Among 11 crystals that contain aluminium, one with an elastic constant C12 within 4.0 GPa of 100.0 GPa is sought. Calculations with PBE in Quantum ESPRESSO are run for one candidate at a time. Listed below is the formation energy of the candidates, as found in earlier calculations.

| candidate | structure | formation energy (eV/atom) |
|---|---|---|
| Ba2TaAlO6 | P4/mmm | −2.933 |
| ScAlInN3 | P3m1 | −0.834 |
| Al2GaSbAs2 | I-4m2 | −0.308 |
| AlF3 | ReO3 type | −3.596 |
| YAlInN3 | P3m1 | −0.697 |
| Al2CdTe4 | spinel | −0.388 |
| Al2SbAs | R3m | −0.295 |
| Ba2AlSbO6 | P4/mmm | −2.332 |
| Al3BP4 | P-43m | −0.424 |
| Al3P2N | I-4m2 | −0.657 |
| AlGa2As2P | I-4m2 | −0.413 |

Guided by earlier results for crystals that contain aluminium, the search assumes that a higher formation energy mostly means a lower elastic constant C12. First in line is Al2CdTe4, with an elastic constant C12 of 40.9 GPa. That is too low, so a crystal with a lower formation energy comes next: Ba2AlSbO6, with −2.332 eV/atom. It gives 88.6 GPa. A linear estimate from the last two results gives a formation energy of about −2.797 eV/atom. With −2.933 eV/atom, Ba2TaAlO6 is the closest of the remaining crystals, and it yields 100.8 GPa. The search ends here, since this crystal meets the target of 100.0 GPa.